The aim was to find the biaxial strain in the (0001) plane at which the electronic permittivity of CdTiO3 (R-3) reached 5.747, within 0.004. This was answered with PBEsol calculations in VASP. Runs were possible only at the following settings: -2, -1, 0, +1 and +2 %.

The run at 0 % came first and gave 5.767.

Too high so far. One run alone could not show the direction, and a second was made at +2 %, with 5.833.

The last two runs, joined by a straight line, met the target near -0.6 %. The next run used -1 %, as near as was available, and gave 5.748.

At -1 %, with 5.748, the target was met after three runs.